Search over pressure for a target c-axis Drude plasma energy in Ta2Si (I4/mcm)

Task: find the pressure at which the c-axis Drude plasma energy of Ta2Si (I4/mcm) reaches 4.05 eV, within 0.01 eV. Calculations use PBEsol in VASP. Calculations are restricted to the settings 0, 4, 8, 12 and 16 GPa.

The initial calculation is made at 0 GPa and returns 3.85 eV. With 8 GPa, the next run gives 3.99 eV. This follows from the first run, which used the outermost setting and returned a value that was too low, so only one side of the range was left to search. A straight line through the two latest points meets the target near 11.4 GPa, so 12 GPa is chosen. Result: 4.05 eV. The search ends here, since the result is close enough to the target. Total: three runs.